# Determination of the biaxial strain in the (001) plane giving a set band gap for Na4LiF5 (I4/mmm)

The biaxial strain in the (001) plane is sought at which the band gap of Na4LiF5 (I4/mmm) comes to 6.220 eV, within 0.020 eV. The band gap is calculated with PBE in the unnamed plane-wave code. Restriction: the setting is limited to -2, -1, 0, +1 and +2 %.

At 0 %, the first run gives 6.116 eV. The result falls short of the target. To find the direction, a second run is made at +2 %, giving 5.916 eV. Estimate (straight line, last two runs): -1.0 %. Available setting closest to it: -1 %, with 6.217 eV. This is within the tolerance, and the search ends.

Each run described above appears below, listed in the order it was made.

```
strain (%)  band gap (eV)
0                   6.116
2                   5.916
-1                  6.217
```